The pressure at which Sr2TiRuO6 (P4/mmm) attains a volume per atom of 12.01 Å³, within 0.01 Å³, is sought through calculations with r2SCAN in VASP. Values exist only at 0, 1.5, 3 and 4.5 GPa, with no intermediate settings.

Initially, at 0 GPa, the value is 12.10 Å³.

It is known that pressure lowers the volume per atom. As the value obtained so far is too high, 1.5 GPa is chosen next and yields 12.01 Å³.

As this lies within the tolerance, no further runs are needed. The search took two runs.